We want the strain along [010] under uniaxial stress at which the minimum direct gap of YAl2N3 (Cmc2_1) reaches 2.512 eV, within 0.005 eV, and we find it with PBE calculations in VASP 6.6.1. Before these calculations, we relax the crystal structures with a different method, PBEsol. Here the calculations cover -2, -1, 0, +1 and +2 % and no other settings.

The first run, at 0 %, gives 2.463 eV.

We're below the target, but with a single run we can't tell which direction helps. So we run at −2 % and get 2.515 eV.

We now hit 2.512 eV within the tolerance, which finishes the search after two runs.